## Controlling the mean nearest-neighbour distance of Sr2ZrSnO6 (I4/m) with the biaxial strain in the (001) plane

For Sr2ZrSnO6 (I4/m), we look for the biaxial strain in the (001) plane that brings the mean nearest-neighbour distance to 2.1653 Å, allowing a tolerance of 0.0006 Å. Each run is a PBEsol calculation in GPAW. Only the following settings can be computed: 0, +0.75, +1.5 and +2.25 %.

Our starting point is +0.75 %. There the result is 2.1688 Å.
We know that stretching a crystal usually moves its atoms apart. With the current value too high, this points to 0 % as the next setting, and the run there gives 2.1653 Å.
Since this falls within the tolerance, the search ends after two runs.